**Searching among crystals of space group P-6m2 for a chosen minimum direct gap**

This search asks which of 12 crystals of space group P-6m2 reaches a minimum direct gap of 4.395 eV, with a tolerance of 0.100 eV. The calculations use PBEsol in VASP and treat the candidates one by one.

The formation energy of each candidate is already known from earlier calculations, and the table below lists it.

```
candidate   formation energy (eV/atom)
NaSr2AsCl2                     -1.6103
KZrPBr2                        -1.2409
MgZnPF                         -1.3232
Lu2Cl3F3                       -2.7774
SrLiAs                         -0.9500
RbSr2AsBr2                     -1.6165
Ga2CuAgO4                      -1.3674
Mg5ZnO6                        -2.5383
In3Br2Cl                       -0.6914
Mg4Te3Se                       -0.9188
KSrSiO3F                       -2.6840
K3IBr2                         -1.7380
```

Earlier work on crystals of space group P-6m2 shows a trend that helps here, since a higher formation energy tends to come with a smaller minimum direct gap. Following this trend, we can pick the next candidate more sensibly. To get started, we calculate Ga2CuAgO4 and obtain 1.123 eV. This is too low, so we next try a crystal with a lower formation energy: Lu2Cl3F3, whose formation energy is -2.7774 eV/atom. It gives 4.378 eV. Since this result falls within the tolerance, we have found the crystal that matches 4.395 eV, after two runs.